Adjusting the biaxial strain in the (0001) plane to set the volume per atom of SiO2 (P3_121)

Using PET-MAD-S 1.6 in UPET, we look for the biaxial strain in the (0001) plane at which the volume per atom of SiO2 (P3_121) equals 12.33 Å³ to within 0.05 Å³. Only the settings -1.5, 0, +1.5 and +3 % can be computed, and the search is restricted to these values.

We start at 0 % and obtain 12.65 Å³.

The result so far is too high, and stretching a crystal usually gives it more volume. On that basis the search continues with −1.5 %, which returns 12.32 Å³. This is within the tolerance, so the search ends here.